We calculate the maximum zone-centre phonon frequency without LO shift of 12 crystals that contain germanium one by one with SevenNet-l3i5 in SevenNet 0.13.0 until one reaches 782.65 cm⁻¹ within 20.00 cm⁻¹. The following table shows the mean nearest-neighbour distance of each candidate, taken from earlier calculations.

<table>
<tr><th>candidate</th><th>mean nearest-neighbour distance (Å)</th></tr>
<tr><td>Al2Pd9Ge (P-3m1)</td><td>2.7474</td></tr>
<tr><td>Li2CdGeO4 (C2/m)</td><td>1.9999</td></tr>
<tr><td>TaGeSnC (P3m1)</td><td>2.2413</td></tr>
<tr><td>Ba2HfGeO6 (P4/mmm)</td><td>2.1673</td></tr>
<tr><td>Hf2GeN4 (P2_1/m)</td><td>1.9592</td></tr>
<tr><td>Ni2Pd2SiGe (P-6)</td><td>2.4052</td></tr>
<tr><td>Ni3PtSi2Ge2 (Pm)</td><td>2.3462</td></tr>
<tr><td>Co4Si3Ge (R3)</td><td>2.3356</td></tr>
<tr><td>MnCoRu2Ge2 (P3m1)</td><td>2.4870</td></tr>
<tr><td>Zn4SiGeO8 (P3m1)</td><td>1.8340</td></tr>
<tr><td>LuNbSiGeO8 (I-4m2)</td><td>1.7742</td></tr>
<tr><td>Ti2GePbO6 (P4/mmm)</td><td>2.1074</td></tr>
</table>

For crystals that contain germanium, earlier results link a larger mean nearest-neighbour distance to a mostly lower maximum zone-centre phonon frequency without LO shift, and the search relies on this link.

We calculate TaGeSnC first and obtain 581.55 cm⁻¹. Since the result is too low, the next candidate has a smaller mean nearest-neighbour distance. We choose Li2CdGeO4 (1.9999 Å) and obtain 577.78 cm⁻¹. With Li2CdGeO4, the search moves away from the target instead of toward it, so the mean nearest-neighbour distance is not the only factor. To bring the result up, we take a crystal with a smaller mean nearest-neighbour distance, namely LuNbSiGeO8 at 1.7742 Å. Its result is 987.07 cm⁻¹. A straight line through the last two results puts the target at a mean nearest-neighbour distance of about 1.8869 Å. Of the remaining candidates, Zn4SiGeO8 comes closest, with 1.8340 Å, and gives 866.90 cm⁻¹. Drawing a straight line through the two latest results, we expect the target at a mean nearest-neighbour distance of about 1.8759 Å. We take Hf2GeN4, at 1.9592 Å the closest left, and obtain 788.18 cm⁻¹. The value lies within the tolerance, so this is the crystal in question and no further candidates need checking.